Screening of films that contain indium for a target electron affinity

Which of 8 films that contain indium has an electron affinity of 4.28 eV within 0.04 eV? To answer this, the electron affinity was calculated candidate by candidate using r2SCAN+rVV10 in the unnamed plane-wave code. Structural relaxation was carried out beforehand with PBEsol.

The band gap of each candidate, taken from earlier calculations, is listed below.

```
candidate,crystal structure,film,band gap (eV)
AlIn2Cu3O6(100),C2/m,5.1 Å,1.30
La2ScInO6(010),P2_1/c,11.7 Å,3.30
In3AsPN(11-20),P3m1,4.0 Å,1.87
AlIn4As2P3(11-20),R3m,6.2 Å,0.78
AlInCu2O4(10-10),P-3m1,13.3 Å,0.61
AlGaInSb2P(110),C222_1,17.2 Å,0.95
GaIn3AsN3(11-20),P3m1,5.4 Å,0.24
AlInAsP(11-20),R3m,12.2 Å,1.30
```

The choice of candidates relied on earlier results for films that contain indium, in which the electron affinity is mostly smaller where the band gap is larger.

First, AlIn4As2P3(11-20) was calculated. The result is 4.65 eV.

The value lies above the target. AlIn2Cu3O6(100), whose band gap is larger at 1.30 eV, was calculated next and gives 4.29 eV.

The result matches the target of 4.28 eV within the tolerance, so this is the crystal sought.